This section determines the share of S replaced by Se at which WMoS4 (single layer) has a mean nearest-neighbour distance of 2.51 Å, to within 0.01 Å, using PBEsol calculations in Quantum ESPRESSO 7.5. Only a fixed set of settings could be run, namely 0, 25, 50, 75 and 100 %.

The first run, at 50 %, gave 2.43 Å.

As the result was below the target and its direction of change was not yet known, I tried 100 % next and obtained 2.52 Å.

This falls within the tolerance, and the search was complete.

An interpolation between the runs places the exact value of 2.51 Å at about 94.4 %.